A search through crystals of space group P4/mmm that contain tungsten for a wanted density

To find the crystal among 13 crystals of space group P4/mmm that contain tungsten whose density is 15.593 g/cm³, within 0.300 g/cm³, the candidates were calculated one by one with MACE at the MACE-MPA-0 level. The table below lists the known mean atomic mass of all the candidates.

```
candidate  mean atomic mass (u)
TiWCN                        64
WSeO6                        45
TaIr2W                      187
WMo3                        118
TiWN2                        65
TaWGe4                      109
NbWGe4                       95
Ta2CuW                      152
Ti2TaAlW4                   130
VWGe4                        88
TaCo6W                       90
HfW                         181
Ta3W                        182
```

Among crystals of space group P4/mmm that contain tungsten, previous results suggest that when the mean atomic mass is higher, the density is mostly higher too, so this relation was used to select candidates.

I started with Ta3W, and its density comes out as 17.021 g/cm³. The result is too high, which points to a lower mean atomic mass. The next candidate is therefore Ta2CuW, with a mean atomic mass of 152 u, and it gives 15.627 g/cm³. As this falls within the allowed deviation from 15.593 g/cm³, this crystal is the one that was sought, and the search stopped here.